Which of 12 crystals that contain scandium has a formation energy of -1.70 eV/atom, within 0.08 eV/atom? The formation energy is calculated with optB88-vdW in VASP, one candidate at a time. Known mean atomic masses of the candidates:

```
candidate,structure,mean atomic mass (u)
ScGaSb2,R-3m,89.5
ScV2BrN2,P-6m2,42.5
Sc3Cu,Cu3Au type,49.6
ScInSnC2,P-4m2,60.5
YScGaN3,P3m1,40.9
ScGaN2,R-3m,35.7
ScGaP2,R-3m,44.2
YScAlN3,P3m1,33.8
YScInN3,P3m1,48.5
ScInHgC2,P-4m2,76.9
ScZnAsSe,R3m,66.1
Sc3TlC,Pm-3m,70.3
```

In earlier results for crystals that contain scandium, the formation energy is mostly higher where the mean atomic mass is higher. This was taken as a guide for the search among crystals that contain scandium. For YScGaN3, taken first, the formation energy is found to be -1.37 eV/atom. The value exceeds the target. A lower mean atomic mass is chosen, that of YScAlN3 (33.8 u), giving -1.73 eV/atom. With this result the search ends, since this crystal is the one being looked for.